Search over shear strain between [100] and [001] for a target mean nearest-neighbour distance of Nd2CuO4 (I4/mmm)

Goal: a mean nearest-neighbour distance of 2.165 Å (tolerance 0.001 Å) for Nd2CuO4 (I4/mmm), by adjusting the shear strain between [100] and [001]. Method: PBE in VASP. Calculations can be carried out at 0, +1.8, +3.6 and +5.4 % and at no other setting.

At 0 %, the first result was 2.178 Å. I started at the end of the available range and got a value that was too high. That leaves only the settings on one side, and I continued with +1.8 %, which gave 2.173 Å. The linear estimate from the two latest runs is +4.7 %. Taking the nearest setting, +5.4 %, I obtained 2.165 Å. The result lies within the tolerance of the target, so no further runs are needed.

The following table gives each run I performed, in the order in which it was done.

<table>
<tr><th>strain (%)</th><th>mean nearest-neighbour distance (Å)</th></tr>
<tr><td>0</td><td>2.178</td></tr>
<tr><td>1.8</td><td>2.173</td></tr>
<tr><td>5.4</td><td>2.165</td></tr>
</table>